### Density of AlAg2Pt2As (P4mm) as a function of biaxial strain in the (100) plane

Calculations with PET-OMat-S in UPET 0.3.1 are used to find the biaxial strain in the (100) plane at which AlAg2Pt2As (P4mm) has a density of 11.10 g/cm³, within 0.01 g/cm³. No settings other than -1, -0.5, 0, +0.5 and +1 % can be used for runs.

At 0 %, a value of 11.04 g/cm³ is obtained in the first run.

Because stretching a crystal usually lowers its density, and the value so far is too low, the search was moved to -1 %. A value of 11.10 g/cm³ was found.

With this, 11.10 g/cm³ is reached within the tolerance, and no further setting is tried.